### Finding the pressure at which CaHfO3 (cubic perovskite) has a desired lattice parameter a

Using SevenNet with SevenNet-l3i5, we searched for the pressure that brought the lattice parameter a of CaHfO3 (cubic perovskite) to 4.0868 Å, within a tolerance of 0.0030 Å. Only the settings 0, 2, 4, 6 and 8 GPa were available for the calculations.

We started at 4 GPa and obtained 4.0734 Å. Because pressure usually shortens the lattice parameters and the last result was too low, the search proceeded to 0 GPa. This run gave 4.1042 Å. A linear estimate based on the last two runs gave about 2.3 GPa, and the next calculation was made at the nearest setting, 2 GPa. It gave 4.0884 Å. This value fell within the tolerance, so the search was concluded after three runs.